The task in this entry is to find, among 14 single layers, one whose effective hole mass is 0.271 mₑ within 0.030 mₑ. Each candidate is calculated separately with PBE in VASP 6.6.1.

I list the minimum direct gap of each candidate as found in earlier calculations.

| candidate | minimum direct gap (eV) |
|---|---|
| HfS2 | 2.1 |
| GeTe | 0.9 |
| ZrTiPt2S8 | 0.7 |
| HfSe2 | 1.5 |
| Cd2PI | 0.6 |
| Hf2TiSeS5 | 0.4 |
| Hf2SnSeS5 | 1.3 |
| AuI | 2.4 |
| GeI2 | 2.5 |
| SiPS3 | 1.7 |
| GeSn2SeS5 | 1.3 |
| Hf3Se2S4 | 1.1 |
| PbI2 | 2.9 |
| Ga2NCl | 2.1 |

In earlier results for single layers, crystals with a larger minimum direct gap mostly had a larger effective hole mass. I rely on this when picking the next candidate.

Cd2PI comes first and gives 0.129 mₑ. Too low. I therefore pick GeTe, whose minimum direct gap is larger at 0.9 eV, and obtain 0.146 mₑ. To bring the value up I take Hf3Se2S4, whose minimum direct gap of 1.1 eV is larger. It yields 0.219 mₑ. The result stays under the target, so the next candidate should have a larger minimum direct gap. For Hf2SnSeS5, with 1.3 eV, I get 0.290 mₑ. The search is complete after four runs, since this is the crystal sought.